This section determines, by calculation with PBEsol in ABINIT 10.8.3, the biaxial strain in the (001) plane that gives GaAlP2 (Pmn2_1) a volume per atom of 20.654 Å³ to within 0.060 Å³. At settings other than -3, -1.5, 0, +1.5 and +3 %, no runs could be done.

The search begins at 0 %, where the result is 20.349 Å³. The current result is too low, and stretching a crystal usually gives it more volume. This fixes the side on which the next setting is chosen. At +3 % the calculation gives 20.942 Å³.

A straight line fitted through the two latest points meets the target near +1.5 %. The closest setting available, +1.5 %, yields 20.655 Å³. Since this value satisfies the tolerance, the search terminates after three runs.